## Finding the biaxial strain in the (010) plane that gives BaCaTi2O6 (Amm2) a wanted effective hole mass

Question: what biaxial strain in the (010) plane gives BaCaTi2O6 (Amm2) an effective hole mass of 1.43 mₑ, within 0.01 mₑ? Runs at several settings with r2SCAN in VASP answer it. The available settings are -3, -1.5, 0, +1.5 and +3 %. Runs at other values are not possible.

We start at +1.5 % and obtain 1.37 mₑ.

This is too low, and one run does not show which way to go, so a second run is made at 0 %. It gives 1.31 mₑ.

From the last two results, a straight line meets the target at roughly +3.0 %. The run at +3 %, the closest available, gives 1.43 mₑ.

With this, the target 1.43 mₑ is met within the tolerance. The search is complete.